Calculations with PBEsol in GPAW were used to determine at which biaxial strain in the (001) plane the band gap of Mg3ZnO4 (C2/m) comes to 3.385 eV, within 0.020 eV. Runs are available at -3.6, -2.4, -1.2 and 0 % and at no other settings, which means the setting in question can only be one of these.

The first run, at 0 %, gives 3.211 eV.
With the first run placed at an extreme setting and its result too low, the remaining choices all lay on one side of it. The search therefore continued with −2.4 %, and the result there was 3.475 eV.
A linear estimate from the last two results places the target near −1.6 %. The closest setting available is −1.2 %, where the value is 3.374 eV.
That is close enough to 3.385 eV to fall within the tolerance, and no further runs were needed.